## Tuning the band gap of GaP (zinc blende) by biaxial strain in the (001) plane

The question is which biaxial strain in the (001) plane brings the band gap of GaP (zinc blende) to 1.300 eV, within 0.010 eV. Each run uses PBEsol in VASP 6.6.1. Runs can be made at 0, +0.5, +1 and +1.5 % and at no other settings.

A first calculation at +0.5 % yields 1.378 eV. That is too high, and one run does not show which way to go. A second run at +1.5 % gives 1.222 eV. A linear estimate from the last two runs puts the target near +1.00 %. The closest setting, +1 %, yields 1.301 eV. This is within tolerance of the target, 1.300 eV, and the search ends after three runs.